For TaPbSe2 (P-6m2), we searched for the share of Se replaced by S yielding a mean nearest-neighbour distance of 2.557 Å within 0.002 Å, with each run calculated at the LDA level in VASP. Runs can be carried out only at 0, 33.3, 50, 83.3 and 100 %, with no intermediate settings.

The first run, at 33.3 %, gives 2.603 Å. The result lies above the target. Because the direction of change is not yet known, a second run at 83.3 % was performed, which gives 2.563 Å.

This moves toward the target without reaching it, and the next run, further on at 100 %, yields 2.557 Å. With this result inside the tolerance, the search stops, having taken three runs in total.

For completeness, every run discussed in this section is collected in the following table in chronological order.

| share replaced (%) | mean nearest-neighbour distance (Å) |
|---|---|
| 33.3 | 2.603 |
| 83.3 | 2.563 |
| 100 | 2.557 |